The aim here is to find the share of Cd replaced by Mg at which ZnCd3Te4 (Cm) has an effective hole mass of 0.41 mₑ, within 0.01 mₑ, using PBEsol calculations in VASP. Only the settings 0, 33.3, 66.7 and 100 % are available for runs in this workflow.

We start at 33.3 %, which gives 0.27 mₑ. Too low. A single run cannot indicate the direction of change, so we try 100 % next, which gives 0.41 mₑ. As this falls within the tolerance, the search is complete after two runs.